The question is which of 8 crystals that contain palladium has a shear modulus of 39 GPa, within 1 GPa. To answer it, the shear modulus is calculated with vdW-DF-cx in SIESTA 5.4.2, one candidate after the other. Below, the volume per atom of each candidate is given as found in earlier calculations.

```
candidate     structure  volume per atom (Å³)
LiMgPdSn          F-43m                17.150
Li2InPd           F-43m                16.288
ScPdP      half-Heusler                17.626
ScPdAs     half-Heusler                18.860
AgAuPd2            C2/m                15.804
LiZrAlPd          F-43m                15.906
LiTiAlPd          F-43m                14.383
LiHfAlPd          F-43m                15.622
```

The choice here is guided by earlier results for crystals that contain palladium: a larger volume per atom mostly comes with a lower shear modulus.

The search begins with LiHfAlPd. Its shear modulus is 72 GPa.

To bring the value down, the search moves to a larger volume per atom. With 17.626 Å³, ScPdP is chosen, and it gives 42 GPa.

This is too high, so a crystal with a larger volume per atom is tried next: ScPdAs, whose volume per atom is 18.860 Å³. It gives 39 GPa.

With this result, the search has found its crystal after three runs.